# Search over strain along [11-20] under uniaxial stress for a target density in Ga2Tl2TeSe3 (P3m1)

The following runs, performed with PET-MAD-S 1.6+D3(BJ) in UPET, seek the strain along [11-20] under uniaxial stress that brings the density of Ga2Tl2TeSe3 (P3m1) to 6.663 g/cm³, with a tolerance of 0.008 g/cm³. Calculations are available only at the following settings: -2.4, -1.2, 0, +1.2 and +2.4 %.

The initial setting is +1.2 %, and the corresponding result is 6.602 g/cm³.

So far the result is too low. It is known that stretching a crystal usually lowers its density. The search therefore moves to 0 %, which yields 6.638 g/cm³.

Linear estimation from the two latest results suggests a setting of about -0.8 %. The nearest one available, -1.2 %, returns 6.678 g/cm³.

Although the target of 6.663 g/cm³ lies between the results for -1.2 % and 0 %, two adjacent settings, neither result is within the tolerance, and no further setting remains. Of the two, -1.2 % is closer, with 6.678 g/cm³. A linear estimate places the target at about -0.8 %.